The question for Ga4SbP3 (Amm2) is at which strain along [100] under uniaxial stress its volume per atom reaches 22.64 Å³, within 0.01 Å³. We answer it with PBEsol calculations in GPAW. The available settings are 0, +0.5, +1 and +1.5 %, and any answer must come from this list.

The search begins at +0.5 %, with a result of 22.52 Å³.

Our current value was too low. Physics helps here: stretching a crystal usually gives it more volume. That fixes the side of the next setting, +1.5 %, and the run there gave 22.64 Å³. This lies close enough to the target value of 22.64 Å³, so no further runs are needed.